### Substitution energy across cadmium-doped crystals that contain magnesium: search for a target value

Among 13 cadmium-doped crystals that contain magnesium, we look for a substitution energy of -0.548 eV, to within 0.090 eV, running r2SCAN in VASP 6.6.1 for one candidate after another. Earlier calculations give the change in volume per atom of each candidate:

\begin{tabular}{lrrr}
\hline
candidate & crystal structure & defect & change in volume (\%) \\
\hline
LaMgNi4 & F-43m & Cd-doped, cell of 24 atoms & 0.56 \\
CaMg3 & Fm-3m & Cd-doped, cell of 32 atoms & -0.97 \\
MgHfB4 & Pmmm & Cd-doped, cell of 24 atoms & 1.64 \\
MgCuSn & half-Heusler & Cd-doped, cell of 24 atoms & 0.56 \\
MgCuP & Pnma & Cd-doped, cell of 24 atoms & 4.36 \\
LaMg2 & cubic Laves & Cd-doped, cell of 24 atoms & -0.99 \\
MgGa3 & P6\_3/mmc & Cd-doped, cell of 24 atoms & 1.75 \\
Li2Mg2BiAs & P-4m2 & Cd-doped, cell of 24 atoms & 0.58 \\
MgZnAg6 & P4/mmm & Cd-doped, cell of 32 atoms & 0.41 \\
Mg2SeS & R3m & Cd-doped, cell of 28 atoms & 0.77 \\
MgIn7 & Fm-3m & Cd-doped, cell of 32 atoms & 0.40 \\
SrMg2Sb2 & P-3m1 & Cd-doped, cell of 30 atoms & 0.05 \\
Mg2Sc & P6\_3/mmc & Cd-doped, cell of 24 atoms & -0.64 \\
\hline
\end{tabular}

The choice is guided by earlier results for cadmium-doped crystals that contain magnesium: where the change in volume per atom is larger, the substitution energy is mostly higher too.

For Cd-doped LaMgNi4, the first candidate, the substitution energy is 0.160 eV. Above target, so the search moves to a smaller change in volume per atom: Cd-doped Mg2Sc at -0.64 % gives -0.321 eV. That is too high, so a crystal with a smaller change in volume per atom is next: Cd-doped LaMg2, whose change in volume per atom is -0.99 %. It gives -0.522 eV. That matches the target of -0.548 eV, so this is the crystal the search was looking for. Total: three runs.